Finding the thickness of a film with (001) faces at which TiO2 (I4_1/amd) reaches a chosen electron affinity

Here the aim is to adjust the thickness of a film with (001) faces until the electron affinity of TiO2 (I4_1/amd) comes within 0.01 eV of 4.28 eV. Each run is a calculation with BLYP in SIESTA 5.4.2. Before these calculations were made, the structures were relaxed with PBEsol. The calculations can be carried out only at the following settings: 4.8, 7.2, 9.6 and 12 Å.

Our starting point is 7.2 Å, which gives 4.18 eV.

This is too low. Since a single run does not tell us in which direction to go, we make a second run at 12 Å, which gives 4.29 eV.

This is within the tolerance of the target, so the search ends here after two runs.